Objective: a volume per atom of 11.113 Å³ ± 0.300 Å³ among 9 crystals that contain copper. Method: PBEsol in VASP 6.6.1, one candidate per run.

The table below gives the mean atomic mass of every candidate, known in advance.

| candidate | mean atomic mass (u) |
|---|---|
| TiCu2AgMo (I4mm) | 75.8 |
| AlInCu3O6 (R3m) | 38.9 |
| AlNiCuRu (P4mm) | 62.6 |
| In3Cu3Bi2N2 (P4mm) | 98.1 |
| MgCu3 (R-3m) | 53.7 |
| Cu4SiGeO8 (I-4m2) | 34.5 |
| Cu4OsN4 (P-43m) | 55.6 |
| Y6FeCu3 (P-6) | 78.0 |
| CaCuP (P-62m) | 44.9 |

Among crystals that contain copper, a higher mean atomic mass has mostly gone with a larger volume per atom in earlier results, and the search uses this to choose the next candidate.

The first candidate is Cu4SiGeO8. Its volume per atom comes out as 10.720 Å³.

The value falls short of the target. Next is AlInCu3O6, which has a higher mean atomic mass (38.9 u). Result: 11.214 Å³.

The value agrees with 11.113 Å³ within tolerance, which identifies this crystal as the one being searched for.